The aim is to set the biaxial strain in the (11-20) plane so that LiAlO2 (R-3m) reaches a static permittivity of 11.5, to within 0.1. Calculations with LDA in VASP are used for this. Runs are only possible at -0.5, 0, +0.5 and +1 %.

Run one, at 0 %, returns 10.8. The result lies below the target, and one run gives no direction. So we also run at +1 %, which gives 11.5. That lies within the tolerance. The search is complete after two runs.